We have 14 crystals that contain selenium. We want one whose minimum direct gap is 1.27 eV, give or take 0.09 eV. The minimum direct gap comes from MS2 calculations in VASP 6.6.1, one crystal after another. The crystal structures were relaxed beforehand with PBEsol. The table below gives the mean atomic mass of all candidates. These values are known beforehand.

\begin{tabular}{lrr}
\hline
candidate & structure & mean atomic mass (u) \\
\hline
Zn5TeSe2S2 & R3m & 67.7 \\
CdSe & wurtzite & 95.7 \\
As2Se5 & Fdd2 & 77.8 \\
Pb2TeSe & R-3m & 155.2 \\
LiIn2CuSe4 & I-4 & 77.0 \\
CdSe4S & Pmn2\_1 & 76.7 \\
Na6Se2ClO8F & Fm-3m & 26.6 \\
Sb2Se5 & Fdd2 & 91.2 \\
In4SeS3 & Pm & 79.3 \\
CdPbSe2 & Cm & 119.4 \\
MgAg2SiSe4 & I-4 & 73.0 \\
Bi2Se3 & Pnma & 131.0 \\
Sn4TeSeS2 & Pm & 93.2 \\
AlHSe2 & Pnma & 46.5 \\
\hline
\end{tabular}

Among crystals that contain selenium, earlier results link mean atomic mass and minimum direct gap: those with a higher mean atomic mass mostly have a smaller minimum direct gap. This helps us pick.

First candidate: Na6Se2ClO8F. Result: 4.39 eV. Above the target. Next candidate: Bi2Se3, with a higher mean atomic mass of 131.0 u. Result: 1.11 eV. From a straight line through the two most recent points, a mean atomic mass of about 125.9 u is expected to meet the target. Among those left, CdPbSe2 (119.4 u) is nearest, and its result is 1.26 eV. That matches the target. The search stops here.